A worked search: mean nearest-neighbour distance across crystals of space group C2/m that contain carbon

Which crystal should we pick? The candidates are 8 crystals of space group C2/m that contain carbon. The goal is a mean nearest-neighbour distance of 2.13 Å, within 0.02 Å. We compute the mean nearest-neighbour distance of each candidate separately, with PBEsol in Quantum ESPRESSO. The mean atomic mass needs no new calculation. Here are the known values for all candidates.

| candidate | mean atomic mass (u) |
|---|---|
| Ta5MoC6 | 89.40 |
| Ta3W2C5 | 97.06 |
| Al8Ge3C3 | 33.56 |
| Ca2CdC3N6 | 26.05 |
| Al8Si3C3 | 24.01 |
| ZrTi2VC4 | 35.74 |
| Al8Sn3C3 | 43.43 |
| CaC2 | 21.37 |

For crystals of space group C2/m that contain carbon, past results show a trend. When the mean atomic mass is higher, the mean nearest-neighbour distance is mostly larger as well. We let this guide the search. First up: Ca2CdC3N6. We get a mean nearest-neighbour distance of 1.53 Å. To bring the value up, the next candidate has a higher mean atomic mass: Ta3W2C5 (97.06 u). The result is 2.17 Å. Draw a straight line through the last two results. It puts the target at a mean atomic mass of about 92.62 u. Of the candidates left, Ta5MoC6 comes nearest, at 89.40 u. It gives 2.20 Å. This is a setback. Ta5MoC6 took us away from the target, against the rule of thumb. The mean atomic mass alone does not decide the result. We go on. Since the value exceeds the target, the next candidate should have a lower mean atomic mass. This is Al8Sn3C3, at 43.43 u, which yields 2.15 Å. We have found the crystal we were looking for. The search is over.